Aim: among 9 crystals that contain nitrogen, find one with a density of 8.03 g/cm³, within 0.20 g/cm³. Candidates are calculated one by one with PET-OMat-S in UPET. The mean atomic mass of each candidate is already known:

| candidate | structure | mean atomic mass (u) |
|---|---|---|
| Ge3Sn3N8 | Pm | 49.0 |
| HfTi3CN3 | R3m | 47.0 |
| ScAl5N6 | R3 | 22.0 |
| YSc2BN4 | Pmmm | 30.7 |
| ZnNi3N | Pm-3m | 51.1 |
| InBN2 | R3m | 38.4 |
| Zr2Nb3N5 | R-3m | 53.1 |
| Zr3HfCN3 | Amm2 | 63.3 |
| Zr2WMo3N6 | P3m1 | 61.5 |

Among crystals that contain nitrogen, those whose mean atomic mass is higher have mostly shown a higher density in earlier results. The search uses this as a guide. The search starts with Zr2WMo3N6, which gives 9.46 g/cm³. To come down, the next choice is ZnNi3N, whose mean atomic mass of 51.1 u is lower. It gives 8.00 g/cm³. The result meets the target of 8.03 g/cm³, which ends the search with this crystal.